# Finding the biaxial strain in the (001) plane at which Al2GeSe (I-42d) reaches a target density

For Al2GeSe (I-42d), we look for the biaxial strain in the (001) plane that brings the density to 3.67 g/cm³, within 0.01 g/cm³. The runs are done with PBEsol in VASP. Runs can only be done at -2.4, -1.6, -0.8 and 0 %. Nothing in between is available.

At -0.8 %, the first calculation yields 3.64 g/cm³. So far the result is too low. It is known that stretching a crystal usually lowers its density. This points to -1.6 % as the next setting, and it gives 3.67 g/cm³. This meets the tolerance, which ends the search after two runs.